Which biaxial strain in the (0001) plane gives Ru (hcp) the required density

We search for the biaxial strain in the (0001) plane that brings the density of Ru (hcp) to 12.49 g/cm³ within 0.03 g/cm³, using EAM in LAMMPS. We can run calculations only at -1, 0, +1 and +2 %.

The search begins at +2 %, which gives 11.83 g/cm³. The current result is too low, and stretching a crystal usually lowers its density. The search therefore tries +1 % next and obtains 12.05 g/cm³. The straight line through the two latest runs hits the target at about −1.0 %. We take −1 %, the nearest setting, and obtain 12.49 g/cm³. That meets the target of 12.49 g/cm³ within the tolerance, and the search stops.